**Finding a match for a given band gap in crystals that contain aluminium**

Which of these 10 crystals that contain aluminium has a band gap of 0.9 eV, within 0.1 eV? We calculate the band gap one candidate at a time, using HSE06+D4 in the unnamed plane-wave code. The crystal structures were relaxed beforehand with PBEsol. Known mean atomic mass for all candidates:

| candidate | structure | mean atomic mass (u) |
|---|---|---|
| InAlN2 | R3m | 42 |
| AlGa3In2As6 | P31m | 76 |
| GaAlAs2 | P3m1 | 62 |
| Al2In4P3N3 | Cm | 54 |
| Al2SiO5 | C2/c | 20 |
| AlGa2In3N6 | Cm | 50 |
| Al2Ga3N5 | R3m | 33 |
| AlGaIn4As6 | Cm | 84 |
| GaAlP2 | P3m1 | 40 |
| Al2In4As3P3 | Cm | 69 |

The choice follows a trend seen in earlier results. For crystals that contain aluminium, those with a higher mean atomic mass mostly have a smaller band gap.

Start: Al2SiO5, with a band gap of 7.8 eV. Too high. Next is a crystal with a higher mean atomic mass: AlGaIn4As6, at 84 u. It gives 0.9 eV. This is the crystal that was looked for. The search ends after two runs.